ZnSe (wurtzite): density controlled by biaxial strain in the (0001) plane

The target is a density of 5.240 g/cm³ for ZnSe (wurtzite), to within 0.008 g/cm³. The setting varied is biaxial strain in the (0001) plane, and each run uses PBE+D3(BJ) in GPAW 26.7.0. Of all possible settings, only -0.75, 0, +0.75 and +1.5 % are covered by calculations.

At 0 %, the starting point, the result is 5.297 g/cm³. It is known that stretching a crystal usually lowers its density. With the current value too high, the next run uses +1.5 % and yields 5.187 g/cm³. On a straight line through the previous two results the target falls at about +0.78 %. Running at +0.75 %, the nearest setting, gives 5.242 g/cm³. The search is complete after three runs, since the result lies within the tolerance.